We have 15 crystals of space group Pmm2 that contain selenium. We want one with a maximum zone-centre phonon frequency without LO shift of 265.82 cm⁻¹, give or take 20.00 cm⁻¹. Each candidate is calculated separately with SevenNet-l3i5 in SevenNet 0.13.0. The table below lists the mean nearest-neighbour distance for each candidate. These values come from earlier calculations.

| candidate | mean nearest-neighbour distance (Å) |
|---|---|
| Ta2NbPSe10 | 2.47 |
| CdHgTeSe | 2.76 |
| Na2Mg2SiSe | 2.78 |
| MnBeSeS | 2.27 |
| Cd8Te3Se3S2 | 2.73 |
| Zr2HfNbSe8 | 2.68 |
| Ta3SbSe10 | 2.56 |
| W3SeO12 | 1.83 |
| TiPbSeO2 | 2.16 |
| Pb8Te3Se3S2 | 2.99 |
| HfNb3Se5O3 | 2.24 |
| CsGaTeSe | 2.81 |
| CsBiTeSe | 3.06 |
| BePbSeS | 2.37 |
| Fe4TeSe3 | 2.50 |

We can lean on earlier results for crystals of space group Pmm2 that contain selenium. In those, the maximum zone-centre phonon frequency without LO shift is mostly lower where the mean nearest-neighbour distance is larger. So we pick candidates with that in mind.

1. Take CdHgTeSe first. It gives 160.98 cm⁻¹.
2. That is too low. So we want a crystal whose mean nearest-neighbour distance is smaller. We take Zr2HfNbSe8, with a mean nearest-neighbour distance of 2.68 Å. It gives 234.76 cm⁻¹.
3. Below target. We go to Ta3SbSe10, with its smaller mean nearest-neighbour distance of 2.56 Å, and get 258.68 cm⁻¹.

That result falls inside the tolerance. The search ends here with this crystal, after three runs.